For Li2AuSb (F-43m), the strain along [110] under uniaxial stress was sought at which the calculated volume per atom equals 17.282 Å³ within 0.007 Å³. All runs used PBEsol in VASP. Runs are restricted to -0.75, 0, +0.75 and +1.5 %.

A value of 17.227 Å³ is obtained in the first run, at 0 %.

So far the result is too low, and stretching a crystal usually gives it more volume. The search therefore moves to +0.75 %, where the value is 17.262 Å³.

Joining the last two runs by a straight line gives an estimate of about +1.18 %, and the closest setting that can be used, +1.5 %, gives 17.299 Å³.

Between the adjacent settings +0.75 % and +1.5 % the results enclose 17.282 Å³ without either lying within the tolerance. A linear estimate between them gives about +1.16 %. The closest of the computed results is 17.299 Å³, obtained for +1.5 %.